We want the biaxial strain in the (100) plane at which ZnCu2O4 (I4_1/amd) has a density of 5.673 g/cm³. A deviation of up to 0.006 g/cm³ is acceptable. The calculations use PBEsol in VASP 6.6.1. Only the settings -1.5, -1, -0.5 and 0 % are open to us.

The search starts at -1.5 %, which gives 5.711 g/cm³. At this point the value is too high. A known fact helps here: stretching a crystal usually lowers its density. It points the search toward -0.5 %. The value for -0.5 % is 5.628 g/cm³. Draw a straight line through the last two results. It meets the target near -1.04 %. We run the nearest setting, -1 %, and get 5.669 g/cm³. This falls within the tolerance. No further runs are needed.

Below, each run appears once, in the order in which it was made.

<table>
<tr><th>strain (%)</th><th>density (g/cm³)</th></tr>
<tr><td>-1.5</td><td>5.711</td></tr>
<tr><td>-0.5</td><td>5.628</td></tr>
<tr><td>-1</td><td>5.669</td></tr>
</table>